Calculations with rSCAN in VASP, made for one candidate at a time, are to find which of 9 films that contain sulfur has an electron affinity of 4.543 eV, within 0.060 eV. The structures entering these calculations are those obtained earlier by relaxation with PBE.

Previous calculations provide the band gap for all candidates.

| candidate | crystal structure | film | band gap (eV) |
|---|---|---|---|
| AgGaS2(110) | I-42d | 8.2 Å | 1.91 |
| Pb5SeS4(010) | C2/m | 4.3 Å | 2.00 |
| BaPbSeS(11-20) | R3m | 9.0 Å | 2.20 |
| Pb5Se4S(100) | Immm | 8.7 Å | 1.37 |
| Mg5Se2S3(11-20) | R3m | 4.1 Å | 3.39 |
| GeSnTeS(010) | Cm | 8.4 Å | 0.99 |
| PbS(110) | rock salt | 8.5 Å | 1.66 |
| TiSnS4(110) | Imma | 10.2 Å | 1.06 |
| CdS(110) | zinc blende | 16.8 Å | 1.75 |

Among films that contain sulfur, a larger band gap has mostly gone together with a smaller electron affinity in earlier results, and the choice of candidates follows this trend. The calculation for the first candidate, TiSnS4(110), yields 5.526 eV. Too high a result calls for a larger band gap. The choice falls on CdS(110), whose band gap is 1.75 eV, and it gives 4.579 eV. The value matches 4.543 eV within the tolerance, so this is the crystal sought.